Which strain along [001] under uniaxial stress brings the uniaxial stress of BiClO (P4/nmm) to -0.9 GPa, within 0.1 GPa? Calculations with PBE+D3(BJ) in VASP 6.6.1 can answer this. Please keep in mind that only -2, -1, +1 and +2 % can be computed. Intermediate settings are not accessible.

At -1 %, the calculation gives -0.4 GPa. Because more stretching needs more tensile stress, and the current value is too high, the appropriate next step is -2 %. The run there gives -0.9 GPa. This lies within the tolerance, so the search ends here.